We search 11 point defects in crystals that contain oxygen for one with a substitution energy of 4.81 eV. A deviation of up to 0.20 eV is accepted. Each candidate is calculated in turn with rev-vdW-DF2 in VASP. The following table lists the distance to the site's neighbours of the candidates. Each value is taken from earlier calculations.

| candidate | crystal structure | defect | mean distance to neighbours (Å) |
|---|---|---|---|
| ZnPb2O3 | P4mm | Al-doped, cell of 24 atoms | 1.868 |
| MgSnO3 | R3m | Al-doped, +2% biaxial strain in the (0001) plane, cell of 35 atoms | 2.044 |
| Bi2BrClO2 | P4mm | Cd-doped, cell of 24 atoms | 2.379 |
| ZnSnPb2O5 | P3m1 | N-doped, cell of 36 atoms | 2.170 |
| PbHClO | Pnma | Sb-doped, cell of 32 atoms | 2.215 |
| Mg2CdSnO4 | Pm | Ag-doped, cell of 32 atoms | 2.509 |
| SnO | P4/nmm | Hf-doped, cell of 32 atoms | 2.042 |
| WMoO6 | Pm | Ta-doped, cell of 32 atoms | 1.950 |
| Sn2PbO3 | P4/nmm | In-doped, cell of 24 atoms | 2.303 |
| MgPb3O4 | P4mm | Tl-doped, cell of 32 atoms | 2.442 |
| CuSn3O4 | P4mm | Sb-doped, cell of 32 atoms | 2.117 |

Earlier results for point defects in crystals that contain oxygen show a pattern. Those with a larger distance to the site's neighbours mostly have a higher substitution energy. This guides our choice among them.

We start with Al-doped MgSnO3. The calculation gives -1.94 eV.

The result is too low. The search moves to a larger distance to the site's neighbours. The next candidate is Ag-doped Mg2CdSnO4, at 2.509 Å. It yields 4.84 eV.

The result lies within the tolerance. So this is the crystal sought.